**Search over biaxial strain in its plane for a target electron affinity in GaInSe2 (single layer)**

Using HSE06@PBE in GPAW, we searched for the biaxial strain in its plane that brings the electron affinity of GaInSe2 (single layer) to 4.10 eV, with a tolerance of 0.03 eV. The geometries entering these calculations come from an earlier relaxation with PBEsol. Our runs are restricted to 0, +1, +2 and +3 %, which means any answer must come from among these points.

We began at 0 % and obtained 3.75 eV.

After the first run, made at an extreme of the range, came out too low, the direction of the search was fixed, and the following run at +1 % produced 3.92 eV.

A linear estimate from the latest two points places the target at roughly +2.1 %, and the run at the nearest setting, +2 %, returned 4.08 eV.

This lies within the tolerance, so the search ended here after three runs.

The runs discussed in this report are summarised below, arranged in the order in which they were performed.

| strain (%) | electron affinity (eV) |
|---|---|
| 0 | 3.75 |
| 1 | 3.92 |
| 2 | 4.08 |